At which strain along [001] under uniaxial stress does the uniaxial stress of ZrAl (P4/mmm) reach 1.2 GPa, within 0.2 GPa? We answer this with calculations using MACE-MPA-0 in MACE. Runs are available at -1.6, -0.8, +0.8 and +1.6 % and at no other settings.

To begin, we try −0.8 %. The result is −1.1 GPa. The result is too low, and more stretching needs more tensile stress. Following that, we choose +1.6 % for the next run and obtain 2.1 GPa. The straight line through our last two points crosses the target near +0.92 %. Running at +0.8 %, the closest setting, gives 1.1 GPa. We are now close enough to the target of 1.2 GPa, and the search is complete after three runs.